Calculations with optB88-vdW in CP2K 2026.2 were used to determine at which pressure the density of Ta3VS10 (Pmm2) comes to 4.98 g/cm³, within 0.01 g/cm³. Runs are available at 0, 1, 2, 3 and 4 GPa and at no other settings, which means the setting in question can only be one of these.

The initial run is made at 0 GPa and gives 4.92 g/cm³. It is known that pressure raises the density. With the current value too low, this pointed the search toward 2 GPa, and the run there gave 5.03 g/cm³. A linear estimate from the last two results places the target near 1.1 GPa. The closest setting available is 1 GPa, where the value is 4.98 g/cm³. This lies within the tolerance, so the search ends here after three runs.